Setting the biaxial strain in the (100) plane to reach a target median optical transition energy in MgSiAs2 (I-42d)

This section finds the biaxial strain in the (100) plane that gives MgSiAs2 (I-42d) a median optical transition energy of 3.941 eV, within 0.005 eV. All runs used PBEsol as implemented in GPAW 26.7.0. Only -4.5, -3, -1.5 and 0 % are available as settings for the runs.

At 0 %, the result is 3.862 eV. The result of the first run was too low. That run used a setting at the end of the range, so only one side was left to search. With -3 %, the value was 3.940 eV. This is within the tolerance, and the search ends.